The aim is the biaxial strain in the (001) plane giving SiO2 (rutile) a density of 4.451 g/cm³, within 0.005 g/cm³, found by BKS calculations in LAMMPS. The runs are restricted to -1.5, -1, -0.5 and 0 %.

Run one, at -1 %, gives 4.423 g/cm³.

With the current value too low, the search moves to -1.5 %, because stretching a crystal usually lowers its density. This setting gives 4.454 g/cm³. The target of 4.451 g/cm³ is thus met within the tolerance.